Goal: find which of 12 films with (100) faces has an electron affinity of 4.37 eV, within 0.05 eV. We calculate the electron affinity one candidate at a time with PBEsol+D3(BJ) in SIESTA. Structures come from an earlier relaxation with PBEsol. For a start, here is the band gap of each candidate from earlier calculations.

| candidate | crystal structure | film | band gap (eV) |
|---|---|---|---|
| AlGa2Sb3(100) | Imm2 | 4.3 Å | 1.20 |
| Al3GaInAs5(100) | Imm2 | 4.1 Å | 1.56 |
| Al2O3(100) | C2/m | 11.5 Å | 4.27 |
| GaIn2P3(100) | I-4m2 | 8.1 Å | 1.14 |
| GaInP2(100) | Pmn2_1 | 4.0 Å | 1.84 |
| Ga3As2P(100) | Pmn2_1 | 5.9 Å | 0.24 |
| SnO2(100) | I4/m | 10.7 Å | 0.81 |
| Ga2InSb2P(100) | I-4m2 | 4.3 Å | 0.41 |
| MgGeO3(100) | Pnma | 5.1 Å | 2.09 |
| ZnHgSe2(100) | – | 11 Å, Se at the surface | 1.09 |
| KCuS2(100) | Cmcm | 13.5 Å | 0.20 |
| Ag2GeS3(100) | Cmc2_1 | 17.5 Å | 0.99 |

Earlier work on films with (100) faces suggests a rule of thumb: where the band gap is larger, the electron affinity is mostly smaller. We follow it here.

The first run is SnO2(100), giving 6.36 eV.

Too high, so we chose MgGeO3(100), with a larger band gap of 2.09 eV. It gives 3.98 eV.

The linear estimate points to a band gap of about 1.88 eV. Closest among the rest is GaInP2(100), with 1.84 eV. Result: 3.64 eV.

Not what the rule of thumb predicted: GaInP2(100) is further off. Band gap isn't everything here. On to the next. Since the value is too low, we try Ag2GeS3(100), which has a smaller band gap of 0.99 eV. Result: 4.61 eV.

A straight line through the last two results puts the target at a band gap of about 1.20 eV. Of those left, AlGa2Sb3(100) (1.20 eV) is closest, and it gives 3.63 eV.

Too low, so we chose ZnHgSe2(100), with a smaller band gap of 1.09 eV. It gives 4.32 eV.

That settles it: this is the crystal we were looking for.